Problem: find the biaxial strain in the (0001) plane for which the band gap of HgPbTeSe (P6_3mc) is 0.522 eV, within 0.008 eV. Method: calculations with r2SCAN+D3(BJ), carried out in VASP. The geometry of each crystal was taken from a previous relaxation with PBE+D3(BJ). Keep in mind that the crystal can be computed at 0, +0.8, +1.6 and +2.4 % only.

The first run, at +2.4 %, gives 0.411 eV. Next comes +0.8 %, which gives 0.522 eV. It is chosen because the first run, made at the extreme setting, gave a value that was too low, so only settings on the opposite side are left to try. This meets the target of 0.522 eV within the tolerance, and the search ends.